I want to find which of 10 crystals that contain indium has a Young's modulus of 31.4 GPa, within 7.0 GPa. I calculate the Young's modulus one candidate at a time with MACE-MPA-0 in MACE 0.3.16. Below is the formation energy of each candidate, taken from earlier calculations.

\begin{tabular}{lrr}
\hline
candidate & structure & formation energy (eV/atom) \\
\hline
Al3In3As2N4 & P3m1 & -0.2839 \\
In2Ni3Sb2 & Cm & -0.1890 \\
AlGaInN3 & Cc & -0.6260 \\
InCoAgSe3 & Cm & -0.2574 \\
AlGa2InO6 & R3 & -2.1788 \\
Ba10Al10InSb & Pmm2 & -0.3538 \\
AlGaIn2SbAs3 & R3m & -0.2421 \\
ScGaInN3 & Cm & -0.6912 \\
In2AuSb2 & Aea2 & -0.0600 \\
YTaNbInO8 & P2 & -2.8770 \\
\hline
\end{tabular}

Earlier results for crystals that contain indium show that those with a higher formation energy mostly have a lower Young's modulus. I use this to guide the choice.

The first candidate is In2Ni3Sb2, and its Young's modulus comes out as 105.8 GPa. To bring the value down I go to a higher formation energy: In2AuSb2 at −0.0600 eV/atom gives 27.9 GPa. So this is the one, found after two runs.